We want the strain along [010] under uniaxial stress that brings the density of HfTi2MoC4 (C2/m) to 8.494 g/cm³, with a tolerance of 0.010 g/cm³. To find it, we run calculations with LDA in SIESTA at several settings. Keep in mind that results can be obtained for -2.4, -1.2, 0, +1.2 and +2.4 % only, so those are the settings we can check.

The first run, at 0 %, gives 8.404 g/cm³. With the result too low, we use a piece of physics: stretching a crystal usually lowers its density. That puts the next setting at -1.2 %, and the calculation gives 8.459 g/cm³. From the last two results, a straight line suggests about -2.0 %. So we try -2.4 %, the nearest available setting. The result is 8.514 g/cm³. Here the search runs out of settings. Between the neighbours -2.4 % and -1.2 % the result passes through 8.494 g/cm³, but neither lands within the tolerance. We report -2.4 % as the closest, with 8.514 g/cm³, and note that a straight line between the two results meets the target at about -2.0 %.